Screening of crystals that contain aluminium by density

To find which of 8 crystals that contain aluminium has a density of 4.5 g/cm³ within 0.1 g/cm³, calculations with PET-OMat-S in UPET 0.3.1 were carried out candidate by candidate. The mean atomic mass of each candidate is already known and is listed below.

| candidate | mean atomic mass (u) |
|---|---|
| PrAl3Cu (I4mm) | 57.1 |
| Al4SbAs2P (Pmm2) | 51.3 |
| Nb3AlRhMo3 (Pmm2) | 87.1 |
| AlNi (Pmmn) | 42.8 |
| AlGa2As2N (Cm) | 55.0 |
| NbAl3C4 (Cmmm) | 27.7 |
| Ti4AlGeC2 (P-6m2) | 39.4 |
| ScAlN2 (Cm) | 25.0 |

Earlier results for crystals that contain aluminium show that those with a higher mean atomic mass mostly have a higher density. This relation was used to guide the choice of candidates.

The calculation for Ti4AlGeC2, taken first, gave 4.8 g/cm³. As the value exceeded the target, NbAl3C4, whose mean atomic mass is lower at 27.7 u, was calculated next and gave 4.5 g/cm³. The search was accordingly concluded, this crystal being the one that was looked for.